Which biaxial strain in the (001) plane brings the minimum direct gap of Al2Ga2InAs5 (I-4m2) to 0.30 eV, within 0.01 eV? Calculations with PBEsol, done in VASP, settle this. The choice of setting is limited to 0, +1, +2 and +3 %.

The search starts at +1 %. The result is 0.56 eV. The value so far is too high. A second run follows at 0 %, to see which way to go. Result: 0.60 eV. Wrong direction. Next run on the other side, at +2 %: 0.43 eV. Drawing a straight line through the last two results points to about +3.5 %. The next run is at +3 %, the nearest possible. It gives 0.30 eV. This is close enough. The search stops.